Which of these 15 crystals of space group P4/mmm has a formation energy of -2.497 eV/atom, within 0.100 eV/atom? We find out by calculating one candidate after another with HSE06 in the unnamed code.

Known beforehand, the mean atomic mass of the candidates:

| candidate | mean atomic mass (u) |
|---|---|
| SrMgO2 | 36 |
| KSrNb2O6 | 41 |
| NiAuSn4 | 122 |
| Ba6SiGeO2 | 96 |
| TaAlCu2 | 84 |
| Ca6SiGeO2 | 37 |
| BaYFe2O5 | 46 |
| NbAlCu2 | 62 |
| In2Ni | 96 |
| NbMoSi4 | 50 |
| Ti2NiMo | 63 |
| Pt2B | 134 |
| TaW2Mo3 | 139 |
| Sr6SiGeO2 | 66 |
| Al2Ni3Cu | 49 |

In earlier results for crystals of space group P4/mmm, mean atomic mass and formation energy mostly rise together: a higher mean atomic mass, a higher formation energy. That tells us where to look.

1. The first crystal calculated is KSrNb2O6. Result: -2.781 eV/atom.
2. Too low. So next a crystal with a higher mean atomic mass: Al2Ni3Cu, whose mean atomic mass is 49 u. It gives -0.477 eV/atom.
3. Join the last two results with a straight line and the target falls at a mean atomic mass near 42 u. We take BaYFe2O5, with 46 u, and get -2.473 eV/atom.

That fits, so the search stops with this crystal after three runs.